Which of 11 crystals of four elements has an elastic constant C11 of 323 GPa, within 10 GPa? The elastic constant C11 is calculated for one candidate at a time with PET-OMAD-S in UPET. Before choosing, we collect what is already known. Earlier calculations provide the mean nearest-neighbour distance for each candidate:

```
candidate     structure  mean nearest-neighbour distance (Å)
Al3GaIn4N8         P3m1                                 1.97
Hf2Si4Ge3C3        P3m1                                 2.12
Mg3Zn4Se5S2         R3m                                 2.43
MgCdGe2O6            R3                                 1.93
Al2InAsP2         I-4m2                                 2.42
Zr2MoC2N           P3m1                                 2.23
Mg3BeSeS3           R3m                                 2.33
CdCu2GeTe4          I-4                                 2.59
Al2In2SbAs3         R3m                                 2.56
Cu2AgAuSn2         I4mm                                 2.68
Al3Ga5Sb3As5       P3m1                                 2.50
```

Among crystals of four elements, a larger mean nearest-neighbour distance mostly goes with a lower elastic constant C11, as earlier results show. We use this to choose among the candidates.

First, Al3Ga5Sb3As5 is calculated. The result is an elastic constant C11 of 100 GPa. Too low. Following the rule of thumb, we pick Al3GaIn4N8, with a smaller mean nearest-neighbour distance of 1.97 Å. The result is 252 GPa. This is too low, so the next candidate should have a smaller mean nearest-neighbour distance. We take MgCdGe2O6, whose mean nearest-neighbour distance is 1.93 Å. It gives 327 GPa. This crystal meets the target of 323 GPa within the tolerance. The search ends here, after three runs.